The biaxial strain in the (100) plane at which WMoSe3S (Cm) reaches a given band gap

The runs below search for the biaxial strain in the (100) plane that gives WMoSe3S (Cm) a band gap of 1.49 eV, allowing 0.01 eV either way. They were done with GFN1-xTB in tblite 0.8.0. All crystal structures in this set come from an earlier relaxation with PBE+D3(BJ). Within this data set, results can only be looked up at -2.4, -1.6, -0.8 and 0 %.

Starting at −2.4 %, the calculation gives 1.34 eV. The search started at one end of the available settings. That first value is too low, so the remaining candidates all lie on one side, and −1.6 % comes next. Its result is 1.40 eV. Since the last step did not go far enough, −0.8 % is tried next, and it gives 1.46 eV. The direction was right, but the step was too short. The next run, at 0 %, gives 1.49 eV. This is within the tolerance, and the search ends after four runs.